Selection of films with (111) faces by electron affinity

To find which of 8 films with (111) faces came to an electron affinity of 2.59 eV, within 0.10 eV, candidates were calculated singly in Quantum ESPRESSO with LDA. The mean nearest-neighbour distance of each candidate, known from earlier calculations, was as follows.

```
candidate      crystal structure                    film  mean nearest-neighbour distance (Å)
CaF2(111)               fluorite                   9.2 Å                                 2.29
Ag2O(111)                      –   8 Å, O at the surface                                 2.02
Cs2TeCl6(111)              Fm-3m                   5.8 Å                                 2.74
K2Se(111)           antifluorite                  17.2 Å                                 3.22
Cu2O(111)                  Pn-3m                   7.2 Å                                 1.81
PbF2(111)               fluorite                  17.0 Å                                 2.45
Ag6SeO2(111)                   –  8 Å, Se at the surface                                 2.09
Ag6SO2(111)                    –   8 Å, S at the surface                                 2.07
```

Among films with (111) faces, a larger mean nearest-neighbour distance had mostly gone with a smaller electron affinity in earlier results. The choice was guided by this. Ag6SeO2(111) was calculated first. Its electron affinity was 4.50 eV. Too high. The search moved to a larger mean nearest-neighbour distance and chose PbF2(111), at 2.45 Å, which gave 2.62 eV. As this crystal met the target of 2.59 eV, it was taken as the result of the search.